# Screening films that contain zinc for a target electron affinity

I want to find which of the 9 films that contain zinc reaches an electron affinity of 4.111 eV, within 0.030 eV. To answer this I calculate one candidate at a time with LDA in CP2K. Structural relaxation was done separately, with HSE06, before the calculations reported here.

Earlier calculations give the band gap for each candidate, as follows.

```
candidate	crystal structure	film	band gap (eV)
ZrZnN2(11-20)	P3m1	6.5 Å	2.1
Zn2GaNO2(100)	Cmc2_1	14.4 Å	1.3
ZnAlNO(100)	Pca2_1	8.2 Å	1.8
Y2ZnNiO6(11-20)	R-3	8.1 Å	0.3
Zn2Cd3Te3S2(11-20)	R3m	8.5 Å	1.5
Zn4CdTeSe4(010)	Imm2	6.2 Å	1.1
Mg2ZnCdO4(11-20)	P3m1	6.7 Å	1.5
HgZnTe2(110)	I-42d	11.1 Å	1.0
Zn3HgS4(11-20)	P3m1	5.8 Å	2.0
```

Earlier results for films that contain zinc show that those with a larger band gap mostly have a smaller electron affinity. This relation guides the choice among the candidates.

1. I began with Y2ZnNiO6(11-20). Its electron affinity comes out as 6.167 eV.
2. Above the target, so next comes Zn2Cd3Te3S2(11-20), whose band gap is larger at 1.5 eV. It gives 4.130 eV.

The result meets the target value 4.111 eV, so this is the crystal I was looking for.